Among 11 crystals of three elements, I searched for one whose estimated Vickers hardness is 5.1 GPa to within 0.5 GPa. Each candidate was calculated separately with MACE-MPA-0+D3(BJ) in MACE.

The mean nearest-neighbour distance of each candidate is known from earlier calculations and is listed below.

| candidate | structure | mean nearest-neighbour distance (Å) |
|---|---|---|
| SiGe5N8 | R-3m | 1.9051 |
| In4Sb3P | P-43m | 2.6780 |
| GaInAs2 | P3m1 | 2.5114 |
| Ge3Sn3N8 | Imm2 | 1.9970 |
| SiSn3C4 | P-43m | 2.0192 |
| GaAlP2 | P-4m2 | 2.3588 |
| Al8AsP7 | Cm | 2.3593 |
| In4SbP3 | P-43m | 2.6091 |
| GaIn4As5 | Imm2 | 2.5794 |
| In6SbAs5 | P3m1 | 2.6634 |
| GaIn3As4 | Amm2 | 2.5626 |

Earlier results for crystals of three elements link the two properties: a larger mean nearest-neighbour distance mostly means a lower estimated Vickers hardness. I pick the candidate accordingly.

Starting candidate: In4Sb3P, result 2.6 GPa. To bring the value up, I picked GaIn3As4, with a smaller mean nearest-neighbour distance (2.5626 Å), and got 3.3 GPa. The result is below the target. Next came Al8AsP7, with a smaller mean nearest-neighbour distance of 2.3593 Å, which gave 6.5 GPa. By a linear estimate from the last two results, the target corresponds to a mean nearest-neighbour distance near 2.4482 Å. The closest candidate left is GaInAs2, at 2.5114 Å. It gave 3.7 GPa. The search closes without a match. Judging by the guiding rule and what I have computed so far, the mean nearest-neighbour distance of the wanted crystal should be between 2.3593 Å and 2.5114 Å. Among the candidates I have not yet tried, none lies in this window. The nearest value I obtained was GaInAs2's, at 3.7 GPa.